We search 12 crystals of space group C2/m for one whose minimum direct gap equals 1.9 eV within 0.1 eV. Each candidate requires a calculation with PBE, carried out in CP2K.

Earlier calculations give the formation energy for each candidate, as shown below.

| candidate | formation energy (eV/atom) |
|---|---|
| TaPb2BiS6 | -0.546 |
| Hf4SnO10 | -3.062 |
| K2LaLuS4 | -1.915 |
| ZrHf4O10 | -3.505 |
| Li2ScBiS4 | -1.278 |
| Sr2TaGaO6 | -2.803 |
| TaPb2SbS6 | -0.503 |
| ScIn2Cu3O6 | -1.497 |
| K5Br2Cl3 | -1.995 |
| Lu2C2O7 | -2.079 |
| TaPb2AsS6 | -0.457 |
| Na2TaNbN4 | -0.916 |

In earlier results for crystals of space group C2/m, the formation energy and the minimum direct gap mostly move in opposite directions: a higher formation energy goes with a smaller minimum direct gap. This is used to select the next candidate. The calculation for Lu2C2O7, the first candidate, yields 3.9 eV. Too high. We move to a higher formation energy and take TaPb2BiS6, whose formation energy is -0.546 eV/atom. The result is 0.7 eV. According to a straight line through the last two points, the target lies at a formation energy of about -1.121 eV/atom. The remaining candidate closest to this is Li2ScBiS4 (-1.278 eV/atom), giving 1.8 eV. Since this is within the tolerance, this crystal is the one that was looked for.